# Search of films that contain tantalum for a wanted density of states near the Fermi level

The question is which of 14 films that contain tantalum has a density of states near the Fermi level of 0.39 states/eV per atom, within 0.02 states/eV per atom. The density of states near the Fermi level is calculated with PBE in VASP, one candidate at a time.

Earlier calculations give the mean nearest-neighbour distance of every candidate, listed below.

```
candidate      crystal structure                     film  mean nearest-neighbour distance (Å)
Ta2Se2O3(010)                  –  13 Å, Se at the surface                                2.124
TaNb2C3(001)                Immm                   19.0 Å                                2.198
TaC(001)                       –  13 Å, Ta at the surface                                2.184
TaNbW2(001)                 C2/c                    9.2 Å                                2.712
TaV(100)                    Cmmm                    6.4 Å                                2.614
ZrTaSi4(001)                   –   9 Å, Zr at the surface                                2.584
TaNbP2(100)                 Imm2                   10.0 Å                                2.501
Ta2WMo2(010)                  Cm                    9.1 Å                                2.697
TaWN2(11-20)               P-6m2                    4.4 Å                                2.108
Ta2AsP(11-20)              P-6m2                    5.0 Å                                2.549
TiTaSi2(100)                Immm                    5.4 Å                                2.580
Ta2WSi6(001)                C222                   19.7 Å                                2.555
TaSiC2(11-20)               P3m1                    8.0 Å                                1.916
TaN(11-20)               WC type                    7.4 Å                                2.152
```

The choice is guided by a trend seen in earlier results for films that contain tantalum: a larger mean nearest-neighbour distance mostly goes with a higher density of states near the Fermi level. First up is Ta2WMo2(010), which gives 0.87 states/eV per atom. That is too high, so a crystal with a smaller mean nearest-neighbour distance comes next: TaNb2C3(001), whose mean nearest-neighbour distance is 2.198 Å. It gives 0.39 states/eV per atom. This crystal matches 0.39 states/eV per atom within tolerance, which ends the search.